**A screen of crystals of space group P4/mmm for a chosen mean nearest-neighbour distance**

To find which of 11 crystals of space group P4/mmm reaches a mean nearest-neighbour distance of 3.049 Å within 0.040 Å, the candidates are calculated in turn with rSCAN in VASP 6.6.1. For all candidates, the mean atomic mass is available before the search begins. The values are as follows.

| candidate | mean atomic mass (u) |
|---|---|
| Cr3Re | 85.5 |
| BaZrGa2O6 | 46.4 |
| YScN2 | 40.5 |
| ZrTiPb2O6 | 64.9 |
| LaSnPb2 | 168.0 |
| Sr2NbPbO6 | 57.1 |
| Al2AsP | 40.0 |
| NaPbO2 | 65.5 |
| Pb2SeS | 131.4 |
| CdHgO2 | 86.2 |
| ReMo3 | 118.5 |

The choice of candidates is guided by earlier results for crystals of space group P4/mmm: there, a higher mean atomic mass mostly comes with a larger mean nearest-neighbour distance.

Starting with ZrTiPb2O6, the calculated mean nearest-neighbour distance is 2.141 Å. Since the value is too low, a candidate with a higher mean atomic mass is chosen next. This is LaSnPb2, whose mean atomic mass is 168.0 u, and its result is 3.464 Å. From the last two points, a straight line predicts a mean atomic mass of roughly 135.7 u. The nearest remaining crystal is Pb2SeS, with 131.4 u. It yields 3.030 Å. The search is complete after three runs, because this crystal matches the target within the tolerance.